At which pressure does the volume per atom of C4S3N5 (P-1) come to 12.52 Å³, within 0.08 Å³? To answer this, rVV10 calculations are run in the unnamed code at several settings. The set of settings for which runs can be carried out is fixed to 0, 1, 2 and 4 GPa.

At 0 GPa, the first calculation gives 13.55 Å³. A result that is too high can be corrected with a known relation, namely that pressure lowers the volume per atom. Following it, the search continues at 1 GPa, which gives 12.94 Å³. From the last two runs, a linear estimate puts the target at about 1.7 GPa. The run is made at 2 GPa, the nearest available setting, and gives 12.51 Å³. With this result inside the tolerance, the workflow stops, having used three runs in total.